This entry tracks the search for the biaxial strain in its plane that brings the ionisation energy of WTeSe (single layer) to 4.97 eV, within 0.01 eV, using HSE06@PBE calculations in GPAW. All geometries were relaxed with PBEsol first, and the values here were calculated on those. Runs exist for -2.4, -1.2, 0, +1.2 and +2.4 % and for no other settings.

We start at 0 %, which gives 4.93 eV.
Too low so far. To see which way the value moves, we add a run at +2.4 %, which gives 5.01 eV.
The last two points, joined by a straight line, hit the target at about +1.2 %. At +1.2 %, the nearest setting on offer, the result is 4.97 eV.
That counts as a match for the target, and the search ends here after three runs.